A wanted lattice parameter a for FeCu6GeS8 (F-43m): finding the right pressure

At which pressure does the lattice parameter a of FeCu6GeS8 (F-43m) come to 10.255 Å, within 0.030 Å? This is found out here by a series of calculations with PET-OMat-S, carried out in UPET 0.3.1. Runs are restricted to a fixed set of settings, namely 0, 5, 10 and 20 GPa.

To begin with, a calculation is made at 10 GPa. It gives 10.109 Å. So far the result is too low. It is known that pressure usually shortens the lattice parameters. Accordingly, 5 GPa is tried next, and 10.258 Å is obtained. The difference from the target, 10.255 Å, is now within the tolerance, so the search can be ended.